For Sc2AlInN4 (Imma), the aim was to find the pressure at which the lattice parameter b reaches 8.81 Å, to within 0.01 Å. The calculations were made with PBEsol in GPAW 26.7.0. As it stands, we can compute results at 0, 3, 6 and 9 GPa and at no other settings.

The first run, at 6 GPa, gave 8.74 Å. With the result too low, I relied on the fact that pressure usually shortens the lattice parameters. That points towards 3 GPa, which gave 8.77 Å. On a straight line through the two latest runs, the target falls at about −1.0 GPa. The run at 0 GPa, the closest available, gave 8.81 Å. With this result the target is met within the tolerance, after three runs.